At which biaxial strain in the (001) plane does ScNbO4 (P2/c) reach a maximum zone-centre phonon frequency without LO shift of 801 cm⁻¹, within 2 cm⁻¹? r2SCAN calculations in the unnamed plane-wave code answer this. Runs can be made at 0, +1, +2 and +3 % only.

The run at 0 % comes out at 821 cm⁻¹. With the extreme setting the value is too high, which leaves settings on one side only. +1 % comes next and gives 810 cm⁻¹. A straight line through the last two runs reaches the target near +1.8 %. The nearest available setting, +2 %, gives 800 cm⁻¹. This lies within the tolerance. Done after three runs.